## Choosing the thickness of a hydrogen-capped film with (001) faces for a wanted ionisation energy of Ge (diamond)

Aim: find the thickness of a hydrogen-capped film with (001) faces at which Ge (diamond) has an ionisation energy of 5.104 eV, within 0.020 eV, using PBE in Quantum ESPRESSO 7.5. Before these calculations, the crystal structures had been relaxed with PBEsol. The only available settings are 5.7, 7.1, 8.5 and 10 Å.

At 7.1 Å, the first run gives 4.941 eV. Too low. One run gives no direction, so the second is at 5.7 Å, giving 5.111 eV. With this result inside the tolerance, the search is complete.